The search covers 10 crystals of space group I4/mmm, with a target density of 1.31 g/cm³ and a tolerance of 0.20 g/cm³. Calculations are made with PBE in VASP 6.6.1, one candidate at a time. The following table gives the mean atomic mass of each candidate, known in advance.

\begin{tabular}{lr}
\hline
candidate & mean atomic mass (u) \\
\hline
Ge2Sn3 & 100 \\
Mg7Te & 37 \\
K2Br & 53 \\
AlB2Sb3 & 69 \\
La2LuAs3 & 113 \\
ZnBe4Te & 38 \\
Tb2Y2H & 99 \\
LaH & 70 \\
V & 51 \\
RbGe4N2 & 58 \\
\hline
\end{tabular}

The choice is guided by a trend seen in earlier results for crystals of space group I4/mmm: the mean atomic mass and the density mostly rise together. First, ZnBe4Te is calculated. Its density is 3.86 g/cm³. Too high. A lower mean atomic mass is chosen next, that of Mg7Te (37 u), which yields 1.39 g/cm³. This matches 1.31 g/cm³ within the tolerance, so the search is concluded with this crystal.